At which biaxial strain in the (0001) plane does the mean nearest-neighbour distance of AlInP2 (P3m1) come to 2.412 Å, to within 0.001 Å? Calculations with PBEsol in Quantum ESPRESSO 7.5 are used to answer this. Calculations are available only at the following settings: -1.6, -0.8, 0, +0.8 and +1.6 %.

The initial setting is +1.6 %, and the corresponding result is 2.426 Å. So far the result is too high. It is known that stretching a crystal usually moves its atoms apart. The search therefore moves to 0 %, which yields 2.412 Å. The deviation from the target is within the tolerance, and the search stops here.